Target: an in-plane stress of 1.07 GPa for MgCdPI (P3m1), within 0.10 GPa. Setting varied: biaxial strain in the (0001) plane. Method: r2SCAN+D3(BJ) in GPAW. Only the settings -1, -0.5, +0.5 and +1 % can be used here, so any value in between has to be judged from these runs.

A first calculation at +0.5 % returns 0.52 GPa.

At this point the result is too low. It is known that more stretching needs more tensile stress. Following that, the next run uses +1 %, and the value there is 1.01 GPa. This is acceptably close to the target of 1.07 GPa, so the search is complete.